**Looking through crystals of space group Pnma for a given minimum direct gap**

We have 10 crystals of space group Pnma and want one whose minimum direct gap is 2.55 eV, plus or minus 0.07 eV. One candidate at a time, we calculate it with PBE+D3 in CP2K. The table below lists the mean nearest-neighbour distance for every candidate, taken from earlier calculations.

| candidate | mean nearest-neighbour distance (Å) |
|---|---|
| Sb2S3 | 2.57 |
| In2Se3 | 2.62 |
| InSeBr | 2.71 |
| BiSBr | 2.78 |
| Bi2Se3 | 2.82 |
| SrCO3 | 1.56 |
| SbSeBr | 2.78 |
| BiSCl | 2.74 |
| InBiO3 | 2.22 |
| MgGeO3 | 1.95 |

So for crystals of space group Pnma, the earlier results suggest a rule: when the mean nearest-neighbour distance is larger, the minimum direct gap is mostly smaller. We use that to pick candidates.

So we try BiSCl first, and the minimum direct gap is 1.83 eV. Since that's too low, we look for a smaller mean nearest-neighbour distance. For Sb2S3 the mean nearest-neighbour distance is 2.57 Å, and the result is 1.25 eV. Against what the rule of thumb suggests, Sb2S3 takes us further from the target, which shows the mean nearest-neighbour distance isn't the whole story. We're under the target, so the next candidate should have a smaller mean nearest-neighbour distance. MgGeO3 has 1.95 Å, and it comes out at 2.54 eV. This is close enough to the target of 2.55 eV, so the search can stop with this crystal.